Among 11 crystals that contain sulfur, I look for one with a maximum zone-centre phonon frequency without LO shift of 282.30 cm⁻¹, within 30.00 cm⁻¹, calculating one candidate at a time with r2SCAN in the unnamed code.

The mean nearest-neighbour distance of each candidate is known from earlier calculations and appears in the table below.

```
candidate	mean nearest-neighbour distance (Å)
Zn2HgS3 (I2_12_12_1)	2.4103
Mg2SnS3 (Immm)	2.6238
SnS2 (Pbcn)	2.5274
Mg5CdS6 (C2/m)	2.5928
GeSO3 (P2_1/m)	1.6377
LiAl2AgS4 (I-4)	2.3200
Hg3TeSeS (Imm2)	2.6648
Sb4TeSO4 (Cmmm)	2.4494
Hg3TeSeS (P3m1)	2.6667
Mg2Cd2TeS3 (R3m)	2.5196
Pb2SO5 (C2/m)	1.7906
```

Among crystals that contain sulfur, a larger mean nearest-neighbour distance mostly goes with a lower maximum zone-centre phonon frequency without LO shift, according to earlier results. That guides which candidate I try.

First comes Pb2SO5. Its maximum zone-centre phonon frequency without LO shift is 1091.86 cm⁻¹.

Too high, so I move to a larger mean nearest-neighbour distance. Hg3TeSeS (P3m1) has 2.6667 Å and comes out at 260.23 cm⁻¹.

That is within the tolerance, so this is the crystal the search was for.